Effective hole mass across sheets that contain hafnium: locating a match

One candidate at a time, PBE+D3(BJ) calculations in VASP give the effective hole mass of 13 sheets that contain hafnium until one reaches 0.416 mₑ, within 0.010 mₑ.

Below, the band gap of each candidate, taken from earlier calculations.

| candidate | form | band gap (eV) |
|---|---|---|
| Hf2SnS6 | single layer | 1.1 |
| ZrHfS4 | 2 layers | 1.0 |
| ZrHf2TiS8 | single layer | 0.6 |
| ZrHf3Se7S | 2 layers | 0.4 |
| HfPtSe2S2 | single layer | 0.5 |
| ZrHf2Ti2S10 | single layer | 0.6 |
| ZrHf3N4Cl4 | 2 layers | 2.1 |
| HfIN | single layer | 1.0 |
| ZrHf3Se8 | single layer | 0.4 |
| Hf2Sn2Se5S3 | 2 layers | 0.7 |
| HfSn2S6 | single layer | 1.0 |
| ZrHf2S6 | single layer | 1.1 |
| Hf2TiS6 | 2 layers | 0.5 |

Earlier results for sheets that contain hafnium show that a larger band gap mostly goes with a larger effective hole mass. This guides the choice.

ZrHf3N4Cl4 comes first, with an effective hole mass of 2.352 mₑ. The last result is above the target, so the search moves to a smaller band gap. ZrHf2TiS8, with 0.6 eV, gives 0.227 mₑ. A straight line through the last two results puts the target at a band gap of about 0.7 eV. Closest among those left is Hf2Sn2Se5S3 (0.7 eV), which gives 0.343 mₑ. Too low. A crystal with a larger band gap comes next: ZrHfS4, at 1.0 eV. It gives 0.263 mₑ. Against the tendency, ZrHfS4 landed further from the target. Clearly band gap alone does not decide. To bring the value up, the next candidate has a larger band gap: Hf2SnS6 (1.1 eV). It returns 0.415 mₑ. With this result, the crystal sought is identified.